Task: find the pressure that brings the density of Ta3AlCo6Ir2 (Cm) to 14.584 g/cm³ (tolerance 0.030 g/cm³). Method: PBEsol, program: VASP. The set of settings for which results can be obtained is limited to 0, 3, 6 and 12 GPa.

Starting at 3 GPa gives 14.134 g/cm³. The current result is too low. It is known that pressure raises the density. The search therefore moves to 6 GPa, which yields 14.282 g/cm³.

Fitting a straight line to the last two runs gives roughly 12.1 GPa. The closest setting is 12 GPa, where the value is 14.564 g/cm³. This meets the target 14.584 g/cm³ within the tolerance. The search ends, having taken three runs.

All runs are summarised below, in the order of execution.

| pressure (GPa) | density (g/cm³) |
|---|---|
| 3 | 14.134 |
| 6 | 14.282 |
| 12 | 14.564 |